### Looking through arsenic-doped crystals for a given change in volume per atom

The question is which of 15 arsenic-doped crystals reaches a change in volume per atom of 1.12 % within 0.10 %. Each candidate gets its own SevenNet-l3i5+D3(BJ) calculation in SevenNet 0.13.0. I list the distance to the site's neighbours of each candidate here, as known from earlier calculations.

\begin{tabular}{lrrr}
\hline
candidate & crystal structure & defect & mean distance to neighbours (Å) \\
\hline
W3MoTe2Se6 & P3m1 & As-doped, cell of 36 atoms & 2.5427 \\
ZrHfSnSe6 & P3m1 & As-doped, cell of 36 atoms & 2.7177 \\
Te & P3\_121 & As-doped, cell of 27 atoms & 2.9382 \\
Mg4ZnO5 & C2/m & As-doped, cell of 30 atoms & 2.3504 \\
ZnSe2 & Pa-3 & As-doped, cell of 24 atoms & 2.5221 \\
Ga3InSeS3 & P3m1 & As-doped, cell of 32 atoms & 2.4081 \\
GaIn3Se3S & P3m1 & As-doped, cell of 32 atoms & 2.6343 \\
BN & wurtzite & As-doped, cell of 72 atoms & 1.9267 \\
GaIn3Se2S2 & P3m1 & As-doped, cell of 32 atoms & 2.6395 \\
WMoSe4 & P-6m2 & As-doped, cell of 24 atoms & 2.5280 \\
W4Te3Se5 & P3m1 & As-doped, cell of 36 atoms & 2.5600 \\
Pd3P2S8 & P-3m1 & As-doped, cell of 26 atoms & 2.2241 \\
CuInS2 & P-4m2 & As-doped, cell of 32 atoms & 2.4427 \\
GaP & zinc blende & As-doped, cell of 32 atoms & 2.4504 \\
Mg6SeS5 & P3m1 & As-doped, cell of 48 atoms & 2.4531 \\
\hline
\end{tabular}

I rely on a trend seen in earlier results for arsenic-doped crystals: those with a larger distance to the site's neighbours mostly have a smaller change in volume per atom.

I start with As-doped Mg4ZnO5, which gives 8.01 %.

The result is too high. Next is As-doped Te, whose distance to the site's neighbours is larger at 2.9382 Å, and it gives -4.61 %.

The last two results define a straight line that reaches the target at a distance to the site's neighbours of about 2.6713 Å. Of the candidates not yet calculated, As-doped GaIn3Se2S2 (2.6395 Å) is closest, and its result is 0.66 %.

Drawing a straight line through the two most recent results, the target corresponds to a distance to the site's neighbours of roughly 2.6134 Å. Of the candidates left, As-doped GaIn3Se3S (2.6343 Å) is nearest, and its result is 1.09 %.

This crystal meets the target within the tolerance, and I stopped after four runs.